In this example, the question is at which biaxial strain in the (0001) plane the strain normal to the plane of Nb2WC3 (P-3m1) reaches 1.7 %, within 0.2 %. To answer it, we run calculations with PBE in VASP. You cannot pick any value you like here. Runs are possible at -2, -1, +1 and +2 %, and at no other settings.

As a first run, we take +1 %. This gives −0.8 %. So far the value is too low. Since a crystal that is stretched in a plane usually gets thinner across it, the next setting should lie on the side this points to, so we try −1 %. It gives 0.8 %. Next, we draw a straight line through the last two points. It meets the target near −2.1 %, so we run at −2 %, the closest setting, and get 1.7 %. That is within the tolerance of the target, so the search is finished.